The question was at which strain along [001] under uniaxial stress the mean nearest-neighbour distance of LaAlO3 (cubic perovskite) comes to 2.0283 Å, within 0.0010 Å. I answered it by calculations with MS2 in VASP 6.6.1. The calculations can only be carried out at -3, -2, -1 and 0 %, so the answer is limited to these settings.

At 0 %, the first calculation gave 2.0431 Å. With the result too high, I relied on the fact that stretching a crystal usually moves its atoms apart. That points towards −2 %, which gave 2.0285 Å. With this result the target is met within the tolerance, after two runs.